The aim is to find the share of Te replaced by S at which Sc4Te5Se (single layer) has a lattice parameter a of 3.8629 Å to within 0.0200 Å, using MACE-MPA-0 in MACE. The settings open to us are limited to 0, 20, 60, 80 and 100 %.

The run at 20 % comes out at 3.8038 Å. The value is below the target. With only one point the direction is unclear, so a second run at 60 % was made, giving 3.5555 Å.

Wrong direction: the other side, at 0 %, yields 3.8520 Å. That meets the tolerance, and the search finishes after three runs.